# Finding the right biaxial strain in the (10-10) plane for the in-plane stress of NbCrSe2 (P-6m2)

The question was at which biaxial strain in the (10-10) plane the in-plane stress of NbCrSe2 (P-6m2) reaches -5.604 GPa, to within 0.500 GPa. I've tried to answer it with PBEsol calculations in GPAW 26.7.0. Bear in mind that the only settings available for runs are -2, -1, +1 and +2 %.

Starting at +2 %, I obtained 4.239 GPa. Because more stretching needs more tensile stress, a value that is too high tells you which side of the range to search. I therefore went to +1 % and got 2.268 GPa. Fitting a straight line to the last two runs points to about -3.0 %. The run at -2 %, as close to that as the settings allow, gave -5.458 GPa. That falls within the tolerance, so no further runs were needed.